Problem: for HfSnS4 (P2/m), which share of S replaced by Te brings the lattice parameter a to 6.3145 Å within 0.0400 Å? Each trial is an r2SCAN+D3(BJ) calculation in GPAW 26.7.0. We may compute the crystal at 0, 25, 50, 75 and 100 % and at no other setting.

At 50 %, the first run gives 6.5664 Å.
Too high. A single run does not tell the direction, so we try 0 % as well and get 5.9114 Å.
Drawing a straight line through the last two points puts the target near 31 %. We run the nearest setting, 25 %, and get 6.3220 Å.
The result meets the target 6.3145 Å within the tolerance, so no further run is needed.